### Solution: choosing the biaxial strain in the (0001) plane that gives Y2O3 (P-3m1) its wanted mean nearest-neighbour distance

Problem: at which biaxial strain in the (0001) plane does the mean nearest-neighbour distance of Y2O3 (P-3m1) reach 2.273 Å, within 0.001 Å? Calculations with PET-OMat-S in UPET answer this. The setting must be one of -0.5, 0, +0.5 and +1 %, as no other runs are possible.

At 0 %, the first run gives 2.280 Å.

Here the value is too high. It is known that stretching a crystal usually moves its atoms apart, so -0.5 % is chosen next. The run gives 2.273 Å. Here the result meets the target of 2.273 Å within the tolerance, and the search is finished.